## Which of the films with (10-10) faces that contain oxygen has the wanted ionisation energy

Calculations in GPAW 26.7.0 with PBEsol give the ionisation energy of one candidate at a time. The search covers 9 films with (10-10) faces that contain oxygen. The target is 6.97 eV, within 0.10 eV. Below is the mean nearest-neighbour distance of each candidate, taken from earlier calculations.

```
candidate       crystal structure                    film  mean nearest-neighbour distance (Å)
ZnO(10-10)               wurtzite                   5.6 Å                                1.873
SiO2(10-10)                P3_121                  10.0 Å                                1.610
Zn3Se2O(10-10)                  –  10 Å, O at the surface                                2.188
Zn2TeO(10-10)                   –   7 Å, O at the surface                                2.135
SnO2(10-10)                P3_121                   7.6 Å                                1.965
BaSr2O3(10-10)              P-3m1                   9.6 Å                                2.389
HfSiO4(10-10)              P6_3mc                   5.1 Å                                1.702
AlInO3(10-10)            P6_3/mmc                   5.6 Å                                1.900
Mg2ZnO3(10-10)              P-3m1                  10.4 Å                                1.991
```

We can use a trend here. Earlier results for films with (10-10) faces that contain oxygen show that the ionisation energy is mostly lower where the mean nearest-neighbour distance is larger. This points to the next candidate.

1. First up: Zn3Se2O(10-10), with an ionisation energy of 5.45 eV.
2. Below target, so the search turns to a smaller mean nearest-neighbour distance. SnO2(10-10) has 1.965 Å and gives 6.96 eV.

That is close enough to 6.97 eV. The search ends after two runs.